Searching crystals of space group P4/mmm for a wanted transverse speed of sound

The goal is a transverse speed of sound of 2.177 km/s, within 0.070 km/s. The candidates are 13 crystals of space group P4/mmm. We calculate them one after the other with PET-OMAD-S, using UPET 0.3.1.

Earlier calculations provide one more number per candidate, the mean nearest-neighbour distance. See the table.

```json
[
  {"candidate": "CdSnTeSe", "mean nearest-neighbour distance (Å)": 2.92},
  {"candidate": "Ti2TaAl5", "mean nearest-neighbour distance (Å)": 2.76},
  {"candidate": "Hf3TiN4", "mean nearest-neighbour distance (Å)": 2.18},
  {"candidate": "Ta5W4Mo", "mean nearest-neighbour distance (Å)": 2.77},
  {"candidate": "AlCuPt2", "mean nearest-neighbour distance (Å)": 2.64},
  {"candidate": "CaPb", "mean nearest-neighbour distance (Å)": 3.39},
  {"candidate": "CdCu2Ag", "mean nearest-neighbour distance (Å)": 2.72},
  {"candidate": "K2BrCl", "mean nearest-neighbour distance (Å)": 3.20},
  {"candidate": "HfSF2", "mean nearest-neighbour distance (Å)": 2.15},
  {"candidate": "NbMo3", "mean nearest-neighbour distance (Å)": 2.73},
  {"candidate": "Ti2Al2RhRu3", "mean nearest-neighbour distance (Å)": 2.57},
  {"candidate": "TiAlW2", "mean nearest-neighbour distance (Å)": 2.68},
  {"candidate": "Al3Ag", "mean nearest-neighbour distance (Å)": 2.82}
]
```

This rule holds for crystals of space group P4/mmm in earlier results: if the mean nearest-neighbour distance is larger, the transverse speed of sound is mostly lower. It guides the search. For CdCu2Ag, the first candidate, the transverse speed of sound is 1.936 km/s. The value is below the target. So the next crystal should have a smaller mean nearest-neighbour distance. AlCuPt2 has 2.64 Å, and it gives 2.405 km/s. A straight line through the last two results puts the target at a mean nearest-neighbour distance of about 2.68 Å. Of the crystals left, TiAlW2 comes nearest, with 2.68 Å. It gives 2.214 km/s. This is the crystal we were looking for.